This entry searches 16 crystals that contain oxygen for a density of 4.244 g/cm³. A deviation of 0.200 g/cm³ is accepted. Each candidate is calculated in turn with r2SCAN+D4 in the unnamed plane-wave code.

Already known for all candidates is the mean atomic mass. It appears in the table.

| candidate | structure | mean atomic mass (u) |
|---|---|---|
| KAg2AsO4 | I-42m | 49 |
| SrMg2O3 | Immm | 31 |
| Ca2SiO4 | I4/mmm | 25 |
| Ba4Cu2Se3O3 | Cm | 80 |
| Sb2O3 | P-3m1 | 58 |
| H6C14SN2OF2 | P-1 | 11 |
| HC5SIO | P2_1/c | 26 |
| Cu8Se3O | F-43m | 63 |
| MgHg3S2O2 | P3m1 | 90 |
| AlInCu2O5 | P6_3/mmc | 39 |
| AgAuO | Cmme | 107 |
| BiSbAsPO8 | Pm | 47 |
| CuSiO3 | Pmn2_1 | 28 |
| Zn2AlAgS2O2 | Fmm2 | 45 |
| BaSrO4 | Cmmm | 48 |
| CsS2O6 | R-3m | 33 |

Among crystals that contain oxygen, a higher mean atomic mass mostly goes with a higher density. This rule comes from earlier results. It is used to pick the next candidate. Candidate one is CsS2O6. The calculated value is 4.913 g/cm³. This is above the target. The next candidate should have a lower mean atomic mass. The choice is Ca2SiO4 (25 u), which gives 3.892 g/cm³. If the last two results are joined by a straight line, the target corresponds to a mean atomic mass of roughly 28 u. Among those not yet calculated, CuSiO3 (28 u) is nearest, and the result is 3.919 g/cm³. A result that is too low calls for a higher mean atomic mass. The candidate SrMg2O3 has 31 u. It yields 4.207 g/cm³. This crystal is the one that was looked for.